The question is at which biaxial strain in the (0001) plane the strain normal to the plane of ZrMoN2 (P-6m2) reaches 0.448 %, within 0.100 %. I answered it with PET-OMAD-S calculations in UPET. Only -1, -0.5, +0.5 and +1 % are available as settings for the runs, so intermediate values can't be checked directly.

The first setting tried is −1 %, which gives 1.002 %. The value so far is too high. Since a crystal that is stretched in a plane usually gets thinner across it, the next setting to try is −0.5 %, which gave 0.505 %. Good enough, as it's inside the tolerance, and the search ends there.